# Worked exercise: finding the pressure that gives Li4BrCl3 (R-3m) a chosen mean nearest-neighbour distance

Exercise: find the pressure for which the mean nearest-neighbour distance of Li4BrCl3 (R-3m) equals 2.579 Å to within 0.010 Å. We use PBE, as implemented in VASP 6.6.1. The calculations are limited to the settings 0, 2, 4 and 8 GPa.

Start with a run at 0 GPa. This gives 2.608 Å.

The value so far is too high. We know that pressure usually brings the atoms closer together. This tells us which side to search. The next setting is 4 GPa, and it gives 2.517 Å.

A linear estimate from the last two runs gives about 1.3 GPa. The nearest setting we can use is 2 GPa. There the value is 2.557 Å.

We cannot hit 2.579 Å with any available setting. The two neighbours 0 GPa and 2 GPa bracket it, but both fall outside the tolerance. The closer one is 2 GPa, which gives 2.557 Å. By linear interpolation, the target corresponds to about 1.1 GPa.